Our aim was to find a candidate among 10 crystals of three elements with a mean nearest-neighbour distance within 0.030 Å of 2.507 Å. The calculations were done one crystal at a time in VASP 6.6.1 with r2SCAN. For every candidate the mean atomic mass is already known, and we list it here.

```
candidate         mean atomic mass (u)
Al2CoRu (P4/mmm)                  53.5
TiNbN2 (Imma)                     42.2
YbPd4Pt (Cmmm)                   132.3
B2SbP (P3m1)                      43.6
CaPt2P2 (I4/mmm)                  98.4
ZnSnN2 (Pm)                       53.0
TaNb3N5 (Cm)                      58.9
AlCuS2 (Pmn2_1)                   38.7
AgPtW2 (Pmm2)                    167.7
SiGeO4 (Cc)                       27.5
```

Earlier results for crystals of three elements show that those with a higher mean atomic mass mostly have a larger mean nearest-neighbour distance. We used this to guide which candidate to try. For TaNb3N5, our first candidate, we get a mean nearest-neighbour distance of 2.109 Å. Since this is too low, the next candidate should have a higher mean atomic mass. We chose CaPt2P2 (98.4 u) and got 2.500 Å. So this is the crystal we were looking for.